Screening crystals that contain germanium for a chosen transverse speed of sound

The task is to find which of 13 crystals that contain germanium has a transverse speed of sound of 2.795 km/s, within 0.080 km/s. The transverse speed of sound is calculated one candidate at a time with PET-MAD-S 1.6 in UPET.

Earlier calculations give the volume per atom for every candidate, listed here:

```
candidate,structure,volume per atom (Å³)
YCd2Ge2,P-3m1,23.2
TaNbSiGe,Pmmm,16.4
Si8Ge6SnPb5,Pm,26.7
Si2GeC,P-4m2,14.9
SiGe4Sn2Pb,Pm,27.8
Mg2GeSnAs2P2,C2,24.9
Ge4Te3Se,Cm,27.0
CsGeI2Br,Pmmm,39.3
Si7Ge2Sn3C2,Cm,19.9
Si8GeSn6C,Cm,23.8
Si10GeSn,Pm,21.4
Pd4Si3Ge,Pm,15.1
Sr2AuPd3Ge4,C222,20.2
```

Among crystals that contain germanium, a larger volume per atom has mostly gone with a lower transverse speed of sound in earlier results. I used that to guide the choice.

I started with YCd2Ge2, which gives 2.148 km/s.

That is too low, so the next candidate should have a smaller volume per atom: TaNbSiGe, with a volume per atom of 16.4 Å³. It gives 2.562 km/s.

Too low, so the next choice is a crystal whose volume per atom is smaller. That is Si2GeC, at 14.9 Å³, and it comes out at 4.348 km/s.

Drawing a straight line through the last two points, the target should lie near a volume per atom of 16.2 Å³. The closest remaining candidate is Pd4Si3Ge at 15.1 Å³, which gives 2.746 km/s.

That is close enough to 2.795 km/s, so the search stops with this crystal.